Calculations with mBJ in VASP are run on 15 crystals that contain lead in turn. The aim is an effective hole mass of 1.3 mₑ. The tolerance is 0.1 mₑ. The structures used here come from a prior relaxation with PBEsol. For each candidate, the band gap is already known from earlier calculations. The table shows these values.

```
candidate,structure,band gap (eV)
CsRbPb2I6,P4/mmm,1.794
Pb2P2S7,C2,2.467
HgPbS2,P3m1,1.613
SrHf2PbO6,P4_2/mcm,4.368
ZrHfTiPb3O9,P3m1,3.357
PbS2O5,P2_1/c,5.175
PbPS3,P2_1/c,2.951
GePbSeS,R3m,0.537
MgZnPbS3,P3m1,1.594
TiSnPb2O6,I4mm,3.011
HgPbSeS,P3m1,1.203
SrHf2PbO6,P4/nbm,4.252
HfSnPb2O6,I4mm,3.445
ZnPbTeSe,P3m1,1.141
ZnPbS2,P3m1,1.520
```

For crystals that contain lead, earlier results show a trend. Where the band gap is larger, the effective hole mass is mostly larger. The choice of candidates follows this trend. Candidate one is GePbSeS. It yields 0.1 mₑ. Since the value is too low, the next crystal needs a larger band gap. SrHf2PbO6 (P4/nbm) has a band gap of 4.252 eV. Its calculated value is 1.3 mₑ. The target of 1.3 mₑ is met by this crystal. The search stops after two runs.